Search among crystals that contain aluminium for a given mean nearest-neighbour distance

Task: among 12 crystals that contain aluminium, find one with a mean nearest-neighbour distance of 2.1720 Å ± 0.0300 Å. Candidates are calculated one by one with PBEsol in VASP.

The mean atomic mass, already known, is listed for each candidate:

```
candidate      structure  mean atomic mass (u)
Al2PbS4             Cccm                  55.6
AlMoGe            P3_212                  65.2
YAl2GaN4              Cm                  33.6
AlRu2W           Heusler                 103.2
Al3PtRhRu           P4mm                  80.0
Nb3Al              Fm-3m                  76.4
ZrNb4AlN6           P3m1                  47.8
BaSrAl2Pt2          Pmm2                 111.5
ScAlGa4In2As8         Pm                  73.7
Y3Al2InN6           P31m                  43.3
AlAgSiTeSe3           P1                  75.4
Ti3AlN4             P3m1                  28.3
```

Among crystals that contain aluminium, earlier results indicate that a higher mean atomic mass mostly goes with a larger mean nearest-neighbour distance. The choice of candidates was guided by this.

The first candidate is AlMoGe. Its mean nearest-neighbour distance comes out as 2.6129 Å. The value exceeds the target. A lower mean atomic mass is chosen, that of Ti3AlN4 (28.3 u), giving 1.9332 Å. By the linear estimate, the mean atomic mass should be about 41.3 u. Nearest among the remaining crystals: Y3Al2InN6, 43.3 u, giving 2.0210 Å. The value falls short of the target. A higher mean atomic mass is chosen, that of Al2PbS4 (55.6 u), giving 2.3692 Å. A straight line through the last two results puts the target at a mean atomic mass of about 48.6 u. Of those left, ZrNb4AlN6 comes nearest (47.8 u) and gives 2.1514 Å. With this result the search ends, since this crystal is the one being looked for.